## Pressure needed to reach a target minimum optical phonon frequency in Sr2ZnN2 (I4/mmm)

Using PBEsol in VASP, we determine at which pressure the minimum optical phonon frequency of Sr2ZnN2 (I4/mmm) comes to 97 cm⁻¹, within 1 cm⁻¹. The runs were limited to 0, 5, 10 and 20 GPa, and any answer has to be chosen from among these settings.

A first calculation at 0 GPa yields 110 cm⁻¹. The search began at one boundary of the settings, where the value proved too high. Moving to the only side left, it tries 10 GPa and finds 104 cm⁻¹.

The last two results, joined by a straight line, reach the target at about 21.7 GPa. Taking the nearest available setting, 20 GPa, gives 97 cm⁻¹. The value is within the tolerance, which completes the search after three runs.